Search among crystals of three elements for a target band gap

We set out to find which of 10 crystals of three elements has a band gap of 2.534 eV, within 0.200 eV, calculating the band gap with MN12-SX in VASP for one candidate at a time. Before these calculations, the crystal structures had been relaxed with r2SCAN. Below, each candidate appears with its mean atomic mass, which was available from the outset.

```
candidate              mean atomic mass (u)
HfInAu (half-Heusler)                163.43
AlPSe4 (I-4)                          62.31
AlPO4 (I-4)                           20.33
GaAgO2 (R-3m)                         52.40
Zr4CN (Cmmm)                          65.15
Zn2PN3 (Cmc2_1)                       33.96
Ga3InP4 (Pm-3m)                       55.99
Hf4CN (Cmmm)                         123.33
GaInP2 (P4/mmm)                       61.62
VZn2N3 (Cmc2_1)                       37.29
```

Earlier results for crystals of three elements show that those with a higher mean atomic mass mostly have a smaller band gap, and this was used to guide the choice of candidates.

1. We began with GaAgO2 and obtained a band gap of 2.088 eV.
2. Since the value lay below the target, the next candidate was VZn2N3, which has a lower mean atomic mass of 37.29 u, and its calculation returned 2.464 eV.

This is the crystal that was sought, so the search ended here after two runs.